### Which of the crystals that contain samarium has the wanted net spin moment per atom

There are 13 crystals that contain samarium to choose from. We want one whose net spin moment per atom is 1.978 μB, within 0.070 μB, and we calculate one candidate at a time with PBEsol in VASP. For every candidate, the volume per atom is already known from earlier calculations. Here they are.

| candidate | structure | volume per atom (Å³) |
|---|---|---|
| SmO | rock salt | 15.102 |
| SmH2 | fluorite | 13.432 |
| CaSm | P4/mmm | 37.697 |
| SmCuSn | P6_3mc | 22.432 |
| SmCdPd | P-62m | 22.236 |
| SmVO3 | cubic perovskite | 10.970 |
| CeSm | P4/mmm | 27.136 |
| SmMn2Si2 | I4/mmm | 15.651 |
| SmLuTe2 | R-3m | 28.807 |
| SmBiTe | P4/nmm | 30.208 |
| SmAsSe | P4/nmm | 22.418 |
| LaSm | CsCl type | 33.785 |
| SmY | P4/mmm | 31.893 |

A trend from earlier results guides the choice. Among crystals that contain samarium, those whose volume per atom is larger mostly have a net spin moment per atom that is larger.

1. The search opens with SmO, whose net spin moment per atom turns out to be 2.912 μB.
2. The value is above the target. We therefore choose SmVO3, which has a smaller volume per atom of 10.970 Å³, and obtain 1.130 μB.
3. A straight line through the last two results puts the target at a volume per atom of about 12.936 Å³. Of the crystals left, SmH2 comes nearest, with 13.432 Å³. It gives 1.959 μB.

This is within the tolerance of the target, so this crystal is the one we were looking for.